The formation energy of crystals of space group R3c and the choice of a crystal

Which of 14 crystals of space group R3c reaches a formation energy of -3.307 eV/atom, within 0.100 eV/atom? Each candidate is calculated in turn with MACE-MPA-0 in MACE 0.3.16. For each candidate the volume per atom is known from earlier calculations and appears in the following table.

```
candidate,volume per atom (Å³)
ZnSiTe3,26.96
LiNbS3,19.63
AlGaSe3,21.59
MgSnO3,11.54
AlInO3,10.55
InBiO3,15.02
MgPbO3,12.50
MgHfO3,11.65
NaTaO3,12.25
LiBiO3,12.11
AlBiS3,21.85
ScAlO3,10.02
LaYO3,16.13
YScO3,13.21
```

Earlier results for crystals of space group R3c show that those with a larger volume per atom mostly have a higher formation energy. The choice of candidate follows this rule.

For AlInO3, the first candidate, the formation energy comes out as -2.391 eV/atom. Since the result is too high, ScAlO3 is taken next, with its smaller volume per atom of 10.02 Å³. It gives -3.390 eV/atom. This is the crystal in question, and no further candidates need be examined.